NbSbCl8 (C2/m): vary pressure until the lattice parameter b is 5.1408 Å (tolerance 0.0030 Å). Calculated with vdW-DF-cx using SIESTA 5.4.2. Runs are available only at 0, 0.5, 1 and 2 GPa.

Start at 1 GPa. Result: 5.1091 Å. Because pressure usually shortens the lattice parameters, a value that is too low calls for a step toward 0 GPa. Run at 0 GPa: 5.1402 Å. That meets the tolerance. No further runs needed.